The share of Br replaced by I at which GaCuBr4 (C2/m) reaches the wanted mean nearest-neighbour distance

We looked for the share of Br replaced by I that brings the mean nearest-neighbour distance of GaCuBr4 (C2/m) to 2.6138 Å, with a tolerance of 0.0100 Å, using vdW-DF-cx in SIESTA 5.4.2. Our choice was restricted to the settings we could actually run, which were 0, 25, 50, 75 and 100 %.

At 50 %, the result is 2.7113 Å. This is higher than we want, and we need a second point to see which way to go. At 0 % we get 2.5773 Å.

A straight line through the last two runs reaches the target at about 14 %. The nearest setting we can use is 25 %, and it gives 2.6073 Å. This is close enough to 2.6138 Å, and we are done after three runs.